At which shear strain between [11-20] and [1-100] does the mean nearest-neighbour distance of LuSiO (R-3m) come to 2.254 Å, within 0.001 Å? Calculations with HSE06, run in the unnamed plane-wave code, are used to find out. Results can only be obtained for 0, +1.12, +2.25 and +3.38 %.

Starting at 0 %, the result is 2.264 Å. A value above the target from the first run, taken at an end of the range, leaves only one direction open. Next in that direction is +2.25 %, with a result of 2.258 Å.

A linear estimate from the last two runs puts the target at roughly +3.8 %. The closest setting available is +3.38 %, and it gives 2.254 Å. This lies within the tolerance, so the search ends here.

The table below gives every run, in chronological order.

\begin{tabular}{lr}
\hline
strain (\%) & mean nearest-neighbour distance (Å) \\
\hline
0 & 2.264 \\
2.25 & 2.258 \\
3.38 & 2.254 \\
\hline
\end{tabular}